### Finding a crystal with a chosen maximum gap near the Fermi level among bismuth-doped crystals

Using PBE calculations in Quantum ESPRESSO, one crystal at a time, we look among 13 bismuth-doped crystals for a maximum gap near the Fermi level of 0.491 eV, within 0.100 eV. For each candidate, the distance to the site's neighbours has been calculated before, and we gather these values in the table below.

```
candidate   crystal structure                                                               defect  mean distance to neighbours (Å)
PbSe                rock salt                                           Bi-doped, cell of 32 atoms                           3.0339
Zr3HfO8                  Pmm2                                           Bi-doped, cell of 24 atoms                           2.2184
SrTiO3                 P4/mmm    Bi-doped, +1% biaxial strain in the (001) plane, cell of 30 atoms                           2.7683
TiSiC2                    R3m                                           Bi-doped, cell of 28 atoms                           2.2474
LaZnPO                 P4/nmm  Bi-doped, −2.4% biaxial strain in the (001) plane, cell of 32 atoms                           2.8350
MgCd2Te2Se               P3m1                                           Bi-doped, cell of 24 atoms                           2.8849
Sn3Se4S2                    –                                    Bi-doped, sheet, cell of 27 atoms                           2.8128
SrSnO3       cubic perovskite                                           Bi-doped, cell of 40 atoms                           2.1277
Si5Ge                   P-3m1                                           Bi-doped, cell of 36 atoms                           2.6596
BaZrO3       cubic perovskite                                           Bi-doped, cell of 40 atoms                           2.2208
SnS2                    Fd-3m                                           Bi-doped, cell of 24 atoms                           2.7580
ZrO2                 P4_2/nmc                                           Bi-doped, cell of 24 atoms                           2.2220
La2TiPbO6                 R-3                                           Bi-doped, cell of 40 atoms                           2.2368
```

For bismuth-doped crystals, earlier results indicate that distance to the site's neighbours and maximum gap near the Fermi level mostly run against each other. A larger distance to the site's neighbours tends to mean a smaller value of maximum gap near the Fermi level, and we let this steer the search.

1. The search opens with Bi-doped La2TiPbO6, whose maximum gap near the Fermi level is 1.038 eV.
2. The value lies above the target, so the next candidate should have a larger distance to the site's neighbours. We take Bi-doped TiSiC2, with 2.2474 Å, and obtain 1.322 eV.
3. The result for Bi-doped TiSiC2 moved away from the target, against the rule of thumb, so the distance to the site's neighbours is not all that counts. We continue the search. We are above the target and therefore move to a larger distance to the site's neighbours. For Bi-doped Si5Ge, at 2.6596 Å, we find 0.469 eV.

We have therefore found the crystal we were looking for, after three runs in total.